I want the pressure that brings the lattice parameter b of Ca2OF2 (Cmmm) to 13.67 Å, within 0.03 Å, and I find it through PBE+D3 calculations in CP2K. Runs are possible at 0, 1.5, 3 and 4.5 GPa, and at no settings outside this list.

At 4.5 GPa, the first calculation yields 12.98 Å.

So far the result has been too low. Pressure usually shortens the lattice parameters, which is why I chose 1.5 GPa for the next run. The result was 13.40 Å.

From the last two runs, a linear estimate gives roughly -0.4 GPa. I use 0 GPa, as close as the settings allow, and get 13.67 Å.

The value is within the tolerance, which completes the search in three runs.